Selecting from crystals that contain nickel for a required elastic constant C12

We look for a crystal with an elastic constant C12 of 86 GPa, give or take 4 GPa, among 11 crystals that contain nickel. Each candidate is calculated in turn with PBEsol in VASP. Earlier calculations provide the formation energy of every candidate, as summarized in the following table.

| candidate | structure | formation energy (eV/atom) |
|---|---|---|
| AlCoNiRu | F-43m | -0.154 |
| NiRh2 | P-3m1 | 0.054 |
| Mn2CoNi | P4/mmm | 0.036 |
| Ni2CuSn | Heusler | -0.182 |
| Al3Ni | P-6m2 | -0.209 |
| TiNiGe | half-Heusler | -0.743 |
| CoNiCuSn | F-43m | 0.030 |
| ScNi | CsCl type | -0.501 |
| CoNiRu | P3m1 | 0.161 |
| VNi2Sn | Heusler | -0.161 |
| In2NiS4 | spinel | -0.432 |

To choose among the candidates, we relied on a trend seen in earlier results for crystals that contain nickel: a higher formation energy mostly comes with a higher elastic constant C12.

For CoNiRu, the first candidate, the calculated elastic constant C12 is 190 GPa. Too high, so we move to a lower formation energy. The candidate In2NiS4 has -0.432 eV/atom and gives 57 GPa. A straight-line estimate through the latest two results gives a formation energy of about -0.303 eV/atom. Of the candidates not yet calculated, Al3Ni lies nearest, at -0.209 eV/atom, and yields 85 GPa. This is within the tolerance of the target value, so this crystal is the one we wanted and no further candidates need to be checked.